Locating the strain along [001] under uniaxial stress at which TiGa5Co (P4/mmm) reaches a set transverse strain

At which strain along [001] under uniaxial stress does the transverse strain of TiGa5Co (P4/mmm) reach -0.7 %, within 0.1 %? We answer this with PBE calculations in GPAW 26.7.0. We can run the calculation at -2, -1, +1 and +2 %, but not at any other setting.

Starting from -1 %, the calculation returns 0.3 %. The current result is too high, and a crystal that is stretched in one direction usually shrinks across it. The search accordingly continues with +2 % and obtains -0.6 %. With this, the target is met and the search is complete.